Finding the pressure at which Li3Sb (Fm-3m) has the required band gap

For Li3Sb (Fm-3m), the pressure that gives a band gap of 1.916 eV, within 0.009 eV, is sought here with PBE0@PBE in GPAW 26.7.0. Before these calculations, all structures were relaxed with PBEsol. The accessible settings are limited to 0, 3, 6 and 9 GPa, and no intermediate values can be run.

The search starts at 0 GPa, which gives 1.837 eV.

With the first run at the end of the available range and its result too low, all remaining candidates lie on one side. 3 GPa is tried next and gives 1.892 eV.

A run further on, at 6 GPa, follows because the last step went the right way but stopped short. It gives 1.936 eV.

Between the neighbouring settings 3 GPa and 6 GPa lies the target of 1.916 eV, but neither result is within the tolerance. The nearest result belongs to 6 GPa, at 1.936 eV. Interpolating linearly between the two gives about 4.6 GPa as the point where the target would be reached.